This search looks for the biaxial strain in the (001) plane that brings the minimum optical phonon frequency of AlP (zinc blende) to 429.39 cm⁻¹ within 0.90 cm⁻¹. All runs use r2SCAN in VASP. Runs are possible at -1.6, -0.8, +0.8 and +1.6 % only, so the answer has to be one of these settings.

The first run, at −0.8 %, gives 443.74 cm⁻¹. The result lies above the target. To find out which way to move, the next run is made at +1.6 %, which gives 428.92 cm⁻¹. With this value inside the tolerance, the search stops after two runs.